At which thickness of a film with (001) faces does the band gap of Na2S (Pnma) come to 1.543 eV, within 0.020 eV? The question is addressed by calculations with RPBE, carried out in GPAW. The calculations start from structures previously relaxed with PBEsol. Because the runs were restricted to 4.2, 8.3, 12.5 and 16.6 Å, intermediate settings are not considered here.

Starting at 12.5 Å, the calculation returns 1.973 eV. Because the value exceeds the target and one run gives no direction, the next calculation is made at 16.6 Å, with the result 2.002 eV. Reversing direction after the wrong step, the next run is made at 8.3 Å and yields 1.914 eV. The direction of the last step was correct, but the target was not reached. Continuing to 4.2 Å gives 1.541 eV. That value is acceptable, and the search is complete.